This memo reports a search for the strain along a shortest lattice vector under uniaxial stress at which GeSnSe2S2 (single layer) has a band gap of 0.56 eV, to within 0.01 eV. All runs use MS2 in GPAW. The crystal structures had been relaxed with r2SCAN before these calculations. Only the following settings can be checked: -2, -1, 0, +1 and +2 %.

First, at -1 %: 0.53 eV. The result falls short of the target, and a single run cannot tell which way to move. At 0 %, the second run gives 0.56 eV. That is within tolerance of the target, so the search stops here.